Which share of Br replaced by Cl brings the formation energy of Rb2InAgBr6 (Fm-3m) to -1.4444 eV/atom, within 0.0100 eV/atom? PET-MAD-S 1.6 calculations in UPET 0.3.1 are made at several settings to find out. The available settings are limited to 0, 16.7, 50, 83.3 and 100 %.

The first run, at 50 %, gives -1.5379 eV/atom. The value is below the target. To find the direction, a second run is made at 0 %, giving -1.4381 eV/atom. This is within the tolerance. The search ends after two runs. Interpolation between the results gives about 3.2 % for exactly -1.4444 eV/atom.